Finding the biaxial strain in the (001) plane that gives CsF (rock salt) the wanted band gap

This search looks for the biaxial strain in the (001) plane that gives CsF (rock salt) a band gap of 5.892 eV, within 0.010 eV. All runs use r2SCAN in VASP. The available settings are 0, +0.75, +1.5 and +2.25 %, and no others can be run.

At +1.5 %, the first calculation gives 5.967 eV.
The value is too high, but one run does not show the direction. We try 0 % next and get 6.106 eV.
Drawing a straight line through the last two results puts the target near +2.31 %. We run the closest setting, +2.25 %, and get 5.898 eV.
With that, the result is inside the tolerance and no further runs are needed.